Using the biaxial strain in the (001) plane to reach a given strain normal to the plane for MoAsI (Pnma)

We look for the biaxial strain in the (001) plane that brings the strain normal to the plane of MoAsI (Pnma) to −0.53 %, with a tolerance of 0.05 %, using PBE+D3(BJ) calculations in VASP. The set of available settings is limited to -1, -0.5, +0.5 and +1 %.

We start at +0.5 %, which gives −0.26 %.

At this stage the value is too high. We know that a crystal that is stretched in a plane usually gets thinner across it, so we move to +1 % and obtain −0.50 %. As this falls within the tolerance, we stop the search, having made two runs in total.